The aim is to identify the biaxial strain in the (001) plane for which the maximum zone-centre phonon frequency without LO shift of Si3Ge5 (P-43m) equals 437.4 cm⁻¹ to within 0.5 cm⁻¹. This is addressed by calculations with LAMMPS 22 Jul 2025 at the Tersoff level. The settings accessible to the calculations are restricted to -1, -0.5, 0, +0.5 and +1 %.

The search is started at 0 %, which yields 438.7 cm⁻¹.

The result exceeds the target. The direction of change cannot be inferred from one run alone, so a second run is made at +0.5 %. It gives 437.4 cm⁻¹. Since the deviation from 437.4 cm⁻¹ is within the tolerance, this setting was accepted and the search was terminated after two runs.